We searched 11 crystals that contain fluorine for a Debye temperature of 296.88 K within 10.00 K, calculating one candidate at a time with PET-MAD-S 1.6 in UPET.

The volume per atom of each candidate is known from earlier calculations and listed below.

| candidate | volume per atom (Å³) |
|---|---|
| CsCdIF2 (Pmmm) | 26.57 |
| Cs3RbF4 (Pm-3m) | 26.15 |
| Na2MgF4 (I4/mmm) | 12.40 |
| CsRbNa2Be2F8 (P3) | 16.91 |
| CuGePF (P4/mmm) | 14.86 |
| LaLuF6 (P2/m) | 15.71 |
| KWN2F (P4/mmm) | 13.17 |
| Ca3PbF8 (P4/mmm) | 14.44 |
| CaPbF4 (P2_1/m) | 14.32 |
| KLuF4 (R-3m) | 15.27 |
| RbKAlAgF6 (F-43m) | 14.92 |

Earlier results for crystals that contain fluorine show that those with a larger volume per atom mostly have a lower Debye temperature, which guides the choice.

Starting with CsCdIF2, the Debye temperature comes out as 185.13 K.

Below the target, hence Cs3RbF4 next, whose volume per atom of 26.15 Å³ is smaller. Result: 183.54 K.

The result for Cs3RbF4 went against the expected trend, so factors besides the volume per atom matter. The search goes on. Since the value is too low, we pick CsRbNa2Be2F8 with its smaller volume per atom (16.91 Å³) and obtain 234.34 K.

Since the value is too low, we pick Ca3PbF8 with its smaller volume per atom (14.44 Å³) and obtain 387.79 K.

By a straight line through the last two results, the target lies at a volume per atom of about 15.90 Å³. The closest remaining crystal, LaLuF6 (15.71 Å³), gives 296.03 K.

This lies close enough to the target of 296.88 K, which makes this crystal the answer.